## A search for a target volume per atom of Sr3LiRuO6 (R-3c) by adjusting the strain along [1-100] under uniaxial stress

The question here is which strain along [1-100] under uniaxial stress brings the volume per atom of Sr3LiRuO6 (R-3c) to 13.315 Å³ within 0.006 Å³. It is answered with PBEsol calculations in VASP 6.6.1. At settings other than -2.25, -1.5, -0.75 and 0 %, no runs could be done.

At -2.25 %, the first calculation gives 13.192 Å³. Up to this point the value was too low. It is known that stretching a crystal usually gives it more volume, so the search moved to -1.5 % and obtained 13.232 Å³. From a straight line through the last two runs, the target should be reached near +0.06 %. The run at 0 %, the nearest available setting, gives 13.318 Å³. This is within the tolerance, so the search ended after three runs.